This search looks for the shear strain between [001] and [110] at which the minimum direct gap of SiC (zinc blende) equals 4.17 eV, with a tolerance of 0.02 eV. The calculations are done with LDA in Quantum ESPRESSO. The accessible settings are limited to 0, +1.5, +3 and +4.5 %.

Run one is made at 0 % and gives 4.54 eV.

A value too high at the extreme setting leaves settings on one side only. Of these, +3 % comes next. Its result is 4.32 eV.

The last two runs, joined by a straight line, meet the target near +5.0 %. Of the available settings, +4.5 % is closest. It gives 4.18 eV.

The target was 4.17 eV. This result is within the tolerance, so no further run is needed.